At which strain along [110] under uniaxial stress would the transverse strain of CaF2 (fluorite) come to −0.6 %, within 0.1 %? We answered this with PBEsol runs in Quantum ESPRESSO. The search was limited to the settings for which runs were possible, namely -2, -1, +1 and +2 %.

Starting at +1 %, we obtained −0.3 %. The result so far was too high. It is known that a crystal that is stretched in one direction usually shrinks across it, so +2 % was chosen next and gave −0.6 %. That result lay close enough to the target of −0.6 %, so no further runs were made.